The aim of this part of the work was to locate the share of Si replaced by Sn for which the volume per atom of Si3Ge3N8 (Pm) equals 12.7 Å³ within a tolerance of 0.2 Å³. The calculations were carried out with PET-OMat-S in UPET. Since runs are possible only at 0, 33.3, 66.7 and 100 %, the answer is restricted to these values.

At 66.7 %, the initial run gives 13.7 Å³. With the value above the target and only one run available, we probed the dependence with a calculation at 0 %, which gives 11.6 Å³.

From a linear estimate through the previous two runs, the target should lie at about 35 %. The closest setting that can be used is 33.3 %, and it gives 12.6 Å³. This is close enough to the target of 12.7 Å³ to fall within the tolerance, which ended the search.